PBEsol calculations in Quantum ESPRESSO 7.5 are used to find, among 12 crystals of space group P3m1, one with a minimum optical phonon frequency of 67.8 cm⁻¹. A result within 5.0 cm⁻¹ counts as a match. Candidates are calculated one by one.

Earlier calculations give the bulk modulus of each candidate. They are listed below.

| candidate | bulk modulus (GPa) |
|---|---|
| Hg6Te3Se2S | 46.02 |
| AlB3AsP3 | 125.51 |
| TaNbSi | 170.76 |
| Cd4TeSe2S | 49.77 |
| YScAlN3 | 202.83 |
| Zn4TeS3 | 68.12 |
| Si5Sn | 79.05 |
| TiZnN2 | 215.39 |
| CsRbTiF6 | 23.17 |
| Al3BAs2P2 | 87.46 |
| MoSi3C4 | 225.00 |
| Zn3BeS4 | 82.39 |

For crystals of space group P3m1, the bulk modulus and the minimum optical phonon frequency mostly rise together. Earlier results show this. The choice of the next candidate follows it.

The search starts with Zn4TeS3. The result is 38.6 cm⁻¹.

Too low. AlB3AsP3 is chosen next for its higher bulk modulus of 125.51 GPa. The result is 90.7 cm⁻¹.

By a straight line through the last two results, the target lies at a bulk modulus of about 100.28 GPa. Among those not yet calculated, Al3BAs2P2 is closest, with 87.46 GPa. Its result is 64.5 cm⁻¹.

Al3BAs2P2 meets the target with 64.5 cm⁻¹.